The aim is to determine at which biaxial strain in the (0001) plane the effective hole mass of LiNbS3 (R3c) reaches 0.64 mₑ, within 0.01 mₑ. This is addressed with calculations at the PBE level in the unnamed code. Calculations are available only at -4.5, -3, -1.5 and 0 %.

At 0 %, the starting point, the calculation gives 0.78 mₑ.

A value that is too high at the very edge of the range leaves only one direction open. Accordingly, -3 % is tried next, with a result of 0.64 mₑ.

This is within the tolerance of the target, and the search ends here.